### Using the biaxial strain in the (0001) plane to reach a given density for LiTi2BiO6 (R3)

Using VASP 6.6.1 with PBEsol, we search for the biaxial strain in the (0001) plane at which the density of LiTi2BiO6 (R3) equals 5.857 g/cm³ within 0.020 g/cm³. Calculations are possible at -1.5, 0, +1.5 and +3 %, but not at any setting in between.

The first run, at 0 %, gives 5.993 g/cm³. The current value is too high, and stretching a crystal usually lowers its density. This points towards +3 %, where the result is 5.733 g/cm³. From a straight line through the two most recent points, the target lies near +1.6 %. At +1.5 %, the nearest available setting, the result is 5.864 g/cm³. That is within the tolerance, so the search finishes after three runs.